At what pressure does the volume per atom of BaSnN3 (cubic perovskite) reach 15.04 Å³, within 0.04 Å³? We answer this with PBE calculations in VASP. Only a fixed set of settings can be run: 0, 1.5, 3 and 6 GPa.

The first run, at 3 GPa, gives 15.42 Å³.
The last value was too high. Since pressure lowers the volume per atom, the right move is toward 6 GPa. The result there is 15.06 Å³.
The search ends here, after two runs, since this result meets the target within the tolerance.